A crystal with a given shear modulus among crystals of three elements

Goal: a shear modulus of 40.81 GPa ± 4.00 GPa among 10 crystals of three elements. Candidates are calculated one by one (PET-MAD-S 1.6, UPET). Known mean nearest-neighbour distances of the candidates, from earlier calculations:

| candidate | structure | mean nearest-neighbour distance (Å) |
|---|---|---|
| Pb2SeS | R-3m | 3.023 |
| Ga2GeTe | I-42d | 2.509 |
| Rb2ClF | P4/mmm | 3.123 |
| Ti2NbN3 | I4/mmm | 2.109 |
| Ga5Sb4As | I-4m2 | 2.607 |
| GaAlAs2 | P3m1 | 2.457 |
| Mg3GaAs | Pm-3m | 2.701 |
| TiTaSi2 | Pmm2 | 2.590 |
| Ti3MoN2 | Imm2 | 2.028 |
| YSc2F9 | Cmmm | 2.031 |

Guide: for crystals of three elements, earlier results show a lower shear modulus mostly where the mean nearest-neighbour distance is larger.

Ti3MoN2 comes first and yields 104.18 GPa. Too high, hence Ga5Sb4As, with mean nearest-neighbour distance 2.607 Å, which is larger. It gives 32.26 GPa. The last two results, joined by a straight line, point to a mean nearest-neighbour distance near 2.538 Å. Ga2GeTe, at 2.509 Å, comes nearest and gives 29.47 GPa. Ga2GeTe moves away from the target, so mean nearest-neighbour distance is not the only factor. Continuing. With the value below the target, GaAlAs2 is chosen for its smaller mean nearest-neighbour distance of 2.457 Å. Its result is 40.07 GPa. The result meets 40.81 GPa within the tolerance, and this crystal is the one looked for.